### Target density for MgZn5S6 (Cm): search over pressure

This search targets a density of 3.83 g/cm³, within 0.02 g/cm³, for MgZn5S6 (Cm), varying the pressure. All runs use PBE in the unnamed code. Calculations are available only at the following settings: 0, 2, 4, 6 and 8 GPa.

At 8 GPa, the first run yields 4.01 g/cm³. It is known that pressure raises the density. As the value was too high, the search moved to 6 GPa, and the result was 3.93 g/cm³.

A straight line through the last two runs reaches the target at about 3.5 GPa. The nearest available setting is 4 GPa, which gives 3.84 g/cm³. This meets the target within the tolerance. In total, three runs were needed.